The aim was to find the pressure at which AlB2N3 (Cm) has a lattice parameter a of 12.75 Å, to within 0.03 Å, using r2SCAN+rVV10 calculations in VASP. The available runs are restricted to 0, 1.5, 3 and 4.5 GPa, and intermediate settings were not computed.

At 0 GPa, the starting point, the result is 12.99 Å. Given that pressure usually shortens the lattice parameters, a value that is too high points toward 3 GPa, and the run there gave 12.53 Å. A linear estimate from the last two runs points to about 1.6 GPa. We used 1.5 GPa, as near to this as possible, and found 12.75 Å. The target, 12.75 Å, is thus reached within the tolerance after three runs, and the search ends.